## Searching lead-doped crystals for a target substitution energy

Which of these 14 lead-doped crystals has a substitution energy of 1.882 eV, to within 0.300 eV? We find out by calculating candidates one after another with PET-MAD-S 1.6 in UPET.

For each candidate, the distance to the site's neighbours from earlier calculations is listed below.

| candidate | crystal structure | defect | mean distance to neighbours (Å) |
|---|---|---|---|
| Sc6In2CN | Fm-3m | Pb-doped, cell of 40 atoms | 3.205 |
| NiBi | NiAs type | Pb-doped, cell of 32 atoms | 2.725 |
| Hf2Al3Cu | R-3m | Pb-doped, cell of 24 atoms | 2.734 |
| Ga5Pd | I4/mcm | Pb-doped, cell of 24 atoms | 2.725 |
| TaB2 | P6/mmm | Pb-doped, cell of 24 atoms | 2.551 |
| Ba2ZrTiO6 | Fm-3m | Pb-doped, cell of 40 atoms | 2.883 |
| CaCuP | P6_3/mmc | Pb-doped, cell of 24 atoms | 2.641 |
| MgSc | CsCl type | Pb-doped, cell of 32 atoms | 3.114 |
| InPd3 | I4/mmm | Pb-doped, cell of 32 atoms | 2.864 |
| In4Te3 | R-3m | Pb-doped, cell of 28 atoms | 3.219 |
| ZrHfCN | P4/mmm | Pb-doped, cell of 32 atoms | 2.474 |
| HfTa2Nb3N6 | Amm2 | Pb-doped, cell of 24 atoms | 2.448 |
| In5As3P2 | Imm2 | Pb-doped, cell of 30 atoms | 2.698 |
| Ti5Ga4 | P6_3/mcm | Pb-doped, cell of 36 atoms | 2.900 |

Earlier results for lead-doped crystals show that a larger distance to the site's neighbours mostly goes with a lower substitution energy. We use that to guide the choice.

1. Our first run is on Pb-doped InPd3, which gives 0.781 eV.
2. The result is below target, so a smaller distance to the site's neighbours is called for. Pb-doped Hf2Al3Cu has 2.734 Å and comes out at 1.820 eV.

So this is the one, and the search ends here.